Calculations with MACE-MPA-0 in MACE are used to determine the share of Ti replaced by Zr at which TiSiO4 (P2) attains a density of 2.68 g/cm³, to within 0.06 g/cm³. The search is confined to the settings 0, 33.3, 66.7 and 100 %, since these are the only ones at which a run can be made.

At 0 %, the starting point, the result is 2.40 g/cm³. Since the first run used a boundary setting and fell short of the target, there was no choice about the direction in which to proceed. The following run, with 66.7 %, gave 2.87 g/cm³.

The last two runs, joined by a straight line, suggest that the target is reached at about 40 %. We therefore take 33.3 %, the nearest setting, and obtain 2.55 g/cm³. The search therefore stops here. The target value 2.68 g/cm³ lies between the results for the adjacent settings 33.3 % and 66.7 %, but both miss it by more than the tolerance allows. The better of the two is 33.3 %, with 2.55 g/cm³, while a straight line through both results meets the target at approximately 47 %.